This search looks for the pressure at which Ga3InO6 (Cm) has a band gap of 3.87 eV, within 0.03 eV. Each run uses HSE06@PBE in GPAW 26.7.0. The structures used here come from an earlier relaxation with PBEsol. Runs are available only at 0, 3, 6, 9 and 12 GPa.

Starting at 0 GPa, the calculation gives 3.21 eV. The starting setting was the most extreme one available. Its value fell short of the target. Settings on the far side do not exist, so the search moved the other way. With 3 GPa, the value is 3.45 eV. A linear estimate from the last two runs puts the target near 8.2 GPa. The closest setting is 9 GPa, which gives 3.76 eV. A straight line through the last two results meets the target near 11.1 GPa. The run at 12 GPa gives 3.87 eV. This value lies close enough to the target of 3.87 eV. The search is complete.